At which pressure does the band gap of FeC5O5 (C2/c) reach 3.228 eV within 0.006 eV? Determined by calculations with rVV10 in VASP 6.6.1. Runs are possible only at 0, 1, 2 and 3 GPa.

At 0 GPa: 3.322 eV. With the value from the extreme setting too high, the search moves inward to 1 GPa, which gives 3.263 eV.

By a straight line through the last two runs, the target lies at about 1.6 GPa. Run at 2 GPa, the nearest available: 3.228 eV. The search is complete after three runs, as this result lies within tolerance.